Which shear strain ε_xy brings the energy above the undeformed crystal of BeSe (zinc blende) to 3.0 meV/atom? We accept anything within 0.3 meV/atom. To find out, we run LDA in the unnamed plane-wave code. Nothing between the listed points is computed. The available settings are +0.29, +0.57, +0.86, +1.14, +1.43, +1.71 and +2 %.

The search begins at +2 %, which gives 5.8 meV/atom. Right now we are too high. From physics, the energy rises as the crystal is deformed further. So the next run should use +1.43 %. That run gives 3.0 meV/atom. That result falls inside the tolerance. The search ends here, with two runs in total.